TaB2 (P6/mmm) and share of Ta replaced by Mo: a step-by-step search for a wanted volume per atom

Here we search for the share of Ta replaced by Mo that brings the volume per atom of TaB2 (P6/mmm) to 9.125 Å³, to within 0.020 Å³. Each trial is a calculation with rSCAN in VASP. Only 0, 33.3, 66.7 and 100 % are available as settings for the runs, and any answer must be chosen from among them.

A first run at 66.7 % gives us 8.898 Å³. That lies below the target, and one run alone cannot tell us the direction. A second run at 0 % gives 9.127 Å³. That result is close enough to the target, 9.125 Å³, and the search ends after two runs.